r2SCAN calculations in VASP are used to find the biaxial strain in the (0001) plane at which SiO2 (P3_221) has a strain normal to the plane of 0.313 %, to within 0.060 %. Only the settings -2.4, -1.2, +1.2 and +2.4 % are open for runs.

Starting at +1.2 %, the result is -0.237 %. Current value: too low. It is known that a crystal that is stretched in a plane usually gets thinner across it. This points to -2.4 % as the next setting, and it gives 0.654 %. On a straight line through the last two runs, the target falls at about -1.0 %. The run at -1.2 %, closest to that, gives 0.308 %. That is near enough to 0.313 %, so the search ends after three runs.